For GaP (wurtzite), the biaxial strain in the (11-20) plane giving a band gap of 1.664 eV within 0.030 eV is located with r2SCAN calculations in GPAW 26.7.0. Prior to these calculations, the structures had been relaxed with PBEsol. Results can be obtained at 0, +1.5, +3 and +4.5 % and at no intermediate or additional settings.

The first run, at 0 %, gives 1.808 eV.

A result above the target was obtained at the very first setting, which lay at one end of the range. Only one direction was therefore left open, and +3 % was run next, giving 1.452 eV.

The linear estimate based on the last two runs is +1.2 %. Taking the nearest available setting, +1.5 %, yields 1.651 eV.

The target of 1.664 eV is thus met within the tolerance, and the search is concluded after three runs.